The aim is to find the share of Se replaced by S at which Sn2Pb3Te3Se2 (Imm2) has a lattice parameter c of 4.430 Å, within 0.003 Å. The lattice parameter c is calculated with MACE-MPA-0 in MACE. The available settings are limited to 0, 25, 50, 75 and 100 %.

The first run, at 25 %, gives 4.481 Å.

This exceeds the target. A second run at 50 % is needed to find the direction, and it gives 4.461 Å.

A straight line through the last two runs reaches the target at about 89 %. The nearest available setting is 100 %, which gives 4.430 Å.

This meets the target of 4.430 Å within the tolerance, and no further runs are needed.